**Tuning the ionisation energy of ZnSnBr6 (single layer) through the share of Br replaced by I**

At what share of Br replaced by I does the ionisation energy of ZnSnBr6 (single layer) reach 6.982 eV, within 0.050 eV? Calculations with PBEsol in CP2K answer the question. Runs were possible at a fixed set of values, namely 0, 33.3, 66.7 and 100 %.

A first run at 100 % returns 6.092 eV.

The first run sat at one end of the range of settings, and its result came out too low. That leaves settings on one side only. The next run, at 33.3 %, gives 6.566 eV.

The value moved toward the target but did not reach it. The next run, at 0 %, goes further. It gives 7.016 eV.

The value falls within the tolerance. With three runs, the search is complete.

The table below lists every run described above, in the order in which it was made.

```
share replaced (%)  ionisation energy (eV)
100                                  6.092
33.3                                 6.566
0                                    7.016
```